The aim is to find the biaxial strain in the (0001) plane at which Cd2SeS (R3m) has a volume per atom of 26.65 Å³, within 0.06 Å³. Method: Stillinger-Weber in LAMMPS. Calculations can be done at 0, +1, +2 and +3 % and at no other setting.

First run: 0 %, result 26.23 Å³.

The current value is too low. It is known that stretching a crystal usually gives it more volume. This points to +2 %, and the run there gives 27.00 Å³.

A linear estimate from the last two runs puts the target near +1.1 %. The closest setting, +1 %, gives 26.61 Å³.

The result lies within the tolerance, so no further run is needed.

Below are the runs in sequence, as described above.

| strain (%) | volume per atom (Å³) |
|---|---|
| 0 | 26.23 |
| 2 | 27.00 |
| 1 | 26.61 |